To see where the lattice parameter a of C (diamond) comes to 4.1618 Å within 0.0700 Å, I varied the share of C replaced by Si and calculated each case with PBEsol in SIESTA. The settings available to me are 0, 37.5, 50, 87.5 and 100 %, and nothing in between.

The first calculation was at 100 %. It came out at 5.4643 Å. The value from my first run was too high, and that run had used the last setting available in that direction. That left one side only, so I tried 50 % and got 4.3792 Å. The last two runs, joined by a straight line, point to about 40 %. I went with 37.5 %, the closest I could do, which gave 4.2031 Å. That falls within the tolerance, so I did not need further runs. It took three runs in all.